The aim here is to find the strain along [001] under uniaxial stress at which SiO2 (rutile) has a minimum direct gap of 4.87 eV, to within 0.04 eV, using PBE in Quantum ESPRESSO. The choice is restricted to the settings -3, -1.5, 0, +1.5 and +3 %, since runs are possible at these values only.

The search begins at 0 %, with a result of 5.07 eV. The value is above the target. One run alone cannot tell us the direction, so we try +3 % next and obtain 4.69 eV. A linear estimate from the last two results puts the target near +1.6 %. We therefore run at +1.5 %, the closest available setting, and obtain 4.88 eV. That is within the tolerance, so the search stops here.

The runs discussed so far are gathered below, listed in the sequence in which they were done.

```
strain (%)  minimum direct gap (eV)
0                              5.07
3                              4.69
1.5                            4.88
```